The volume per atom of HfSnPb2O6 (P4/mmm) is to be brought to 13.41 Å³, within 0.05 Å³, by choosing the pressure. PBEsol calculations in VASP 6.6.1 are used. Calculations are available only at 0, 4, 8 and 16 GPa.

A first calculation at 8 GPa yields 13.13 Å³. So far the value was too low. The search moved to 0 GPa because pressure lowers the volume per atom. This run gave 13.69 Å³. By a linear estimate, the target lies at about 4.0 GPa. The run is made at 4 GPa, the nearest possible setting. It yields 13.40 Å³. The value is within the tolerance of the target, so the search stopped.